A screen of crystals of the CdI2 type by minimum optical phonon frequency

To find a crystal with a minimum optical phonon frequency of 497.00 cm⁻¹, within 6.00 cm⁻¹, candidates from a set of 11 crystals of the CdI2 type are calculated one by one. The calculations use PBE+D3(BJ) in GPAW 26.7.0.

The table below lists the volume per atom of each candidate, taken from earlier calculations.

| candidate | volume per atom (Å³) |
|---|---|
| PtO2 | 11.83 |
| SnS2 | 22.43 |
| MgI2 | 33.50 |
| NbSe2 | 20.56 |
| TiTe2 | 24.95 |
| NbTe2 | 24.78 |
| RhTe2 | 23.17 |
| VSe2 | 18.80 |
| Al2Sn | 19.93 |
| IrS2 | 16.70 |
| IrTe2 | 23.48 |

Within crystals of the CdI2 type, previous results show an opposite trend between the two properties: as the volume per atom increases, the minimum optical phonon frequency mostly decreases. The next candidate is chosen with this in mind.

The first candidate is NbSe2, and its minimum optical phonon frequency comes out as 151.21 cm⁻¹. To bring the result up, the search picks a crystal with a smaller volume per atom: PtO2 (11.83 Å³). It gives 497.20 cm⁻¹. This crystal fits the search, and no further candidates are needed.